A search among crystals of space group Ima2 that contain arsenic for a prescribed band gap

For 8 crystals of space group Ima2 that contain arsenic, the band gap is computed candidate by candidate with PBE in GPAW until one reaches 0.717 eV within 0.030 eV. Known values of mean atomic mass for all candidates are as follows.

```json
[
  {"candidate": "RbNaGeAs2", "mean atomic mass (u)": 66.19},
  {"candidate": "KNaGeAs2", "mean atomic mass (u)": 56.91},
  {"candidate": "GaAlAs2", "mean atomic mass (u)": 61.64},
  {"candidate": "Ga2SbAs", "mean atomic mass (u)": 84.03},
  {"candidate": "MgSnAs2", "mean atomic mass (u)": 73.21},
  {"candidate": "CsNaGeAs2", "mean atomic mass (u)": 75.67},
  {"candidate": "KNaSiAs2", "mean atomic mass (u)": 48.00},
  {"candidate": "Ba2ZnBiAs", "mean atomic mass (u)": 124.79}
]
```

Previous results for crystals of space group Ima2 that contain arsenic establish a tendency for the band gap to be smaller where the mean atomic mass is higher. The search makes use of this.

1. The first calculation, for GaAlAs2, yields 0.755 eV.
2. Since the result is too high, the next candidate has a higher mean atomic mass. RbNaGeAs2, with 66.19 u, gives 0.734 eV.

This crystal meets the criterion. The search ends after two runs.